This section seeks the biaxial strain in the (11-20) plane at which Mg5HgSe2S4 (P3m1) attains an extinction coefficient at 193 nm of 0.848, to within 0.005, using r2SCAN (shifted to the B1WC gap) as implemented in VASP. Calculations are available only at -4.5, -3, -1.5 and 0 %, so the answer can be given only in terms of these settings.

A first calculation at −1.5 % gives a value of 0.859.
This value is above the target, and to find out which way to proceed a second run is made at −4.5 %, which gives 0.817.
The target therefore lies between the results at −4.5 % and −1.5 %, so the next run is made at −3 %, between the two, and gives 0.834.
The search ends without a setting that meets the tolerance. The target of 0.848 lies between the results at the neighbouring settings −3 % and −1.5 %, yet neither comes close enough, the nearer being −1.5 % with 0.859. A straight line between the two results would reach the target at about −2.2 %.